# ZrC (rock salt): choosing the share of Zr replaced by Ta to reach a target Grüneisen parameter

We want to find the share of Zr replaced by Ta at which ZrC (rock salt) has a Grüneisen parameter of 1.840, give or take 0.003. The runs use PBEsol in VASP 6.6.1. Keep in mind that calculations can be run only at 0, 25, 50, 75 and 100 %, so the answer has to be one of these settings.

The first run, at 100 %, gives 1.916. Because the first run already sat at the end of the range and came out too high, every remaining setting lies on one side of it. We therefore continued with 50 % and obtained 1.840. Since this is within the tolerance, we stop here.